### Locating the share of In replaced by Al at which In4Sb3N (P-43m) attains a target volume per atom

For In4Sb3N (P-43m), we seek the share of In replaced by Al that yields a volume per atom of 29.94 Å³ to within 0.30 Å³, by means of PBE calculations in Quantum ESPRESSO 7.5. The settings considered here are limited to 0, 25, 50, 75 and 100 %.

The search begins at 75 %, where the value is 25.09 Å³. The value so far is below the target. To establish the direction of change, a second run is made at 25 %, returning 28.27 Å³. The direction of the last step was correct but its size too small. Continuing to 0 % gives 30.14 Å³. Agreement with 29.94 Å³ is thus achieved within the tolerance, concluding the search after three runs. The interpolated setting for exactly 29.94 Å³ is approximately 2.7 %.